# How to set the biaxial strain in the (110) plane so that Si (diamond) reaches a chosen mean nearest-neighbour distance

To find the biaxial strain in the (110) plane that brings the mean nearest-neighbour distance of Si (diamond) to 2.3529 Å (within 0.0010 Å), I ran a series of CHGNet 0.3.0 calculations with the chgnet package. The settings available are -1.5, -0.75, 0, +0.75 and +1.5 %. No other values can be run.

At -1.5 % the result is 2.3447 Å. The value so far is too low. Since stretching a crystal usually moves its atoms apart, the next setting to try is -0.75 %, and that gives 2.3530 Å. That is within the tolerance, so the search stops here. An interpolation between the runs puts exactly 2.3529 Å near -0.759 %.